For a set of 10 crystals that contain gadolinium, the task is to find one with a maximum zone-centre phonon frequency without LO shift of 777.5 cm⁻¹, within 20.0 cm⁻¹. Candidates are calculated one by one with SevenNet-0 in SevenNet. The mean atomic mass is already known for each candidate and is listed in the table below.

```
candidate	mean atomic mass (u)
Gd2GaAu2Sb (P-6m2)	150
GdCd2 (cubic Laves)	127
GdScTe2 (R-3m)	114
GdLu4Y3O12 (Pm)	66
Gd3ZnC (Pm-3m)	110
Gd2AuSb4 (P-4m2)	143
GdYN2 (P4/mmm)	69
GdMn2AlAs (I4mm)	74
Gd2AuBi4 (P-4m2)	192
NaGdTi2O6 (I-42m)	37
```

For crystals that contain gadolinium, earlier results show that a higher mean atomic mass mostly goes with a lower maximum zone-centre phonon frequency without LO shift, and the choice of candidates followed this trend.

The first candidate is Gd2GaAu2Sb, and its maximum zone-centre phonon frequency without LO shift comes out as 179.1 cm⁻¹.

Because this is too low, we move to a lower mean atomic mass and calculate NaGdTi2O6, whose mean atomic mass is 37 u. This gives 783.1 cm⁻¹.

The result matches the target of 777.5 cm⁻¹ within the tolerance, so this crystal is the one sought.